# Choice of biaxial strain in the (010) plane for a set mean nearest-neighbour distance of ZnHgS2 (Cm)

The question is at which biaxial strain in the (010) plane the mean nearest-neighbour distance of ZnHgS2 (Cm) reaches 2.446 Å, within 0.001 Å. Calculations with SevenNet-l3i5 in SevenNet answer it. Runs are available only at the following settings: -1.5, -0.75, 0, +0.75 and +1.5 %.

Run one is at 0 %. It gives 2.438 Å. The value so far is too low. It is known that stretching a crystal usually moves its atoms apart. The next setting is chosen on the side this points to. That setting is +1.5 %. It gives 2.452 Å.

A straight line through the last two runs reaches the target at about +0.86 %. The nearest available setting is +0.75 %. It gives 2.446 Å. The result matches the target of 2.446 Å within the tolerance. The search stops after three runs.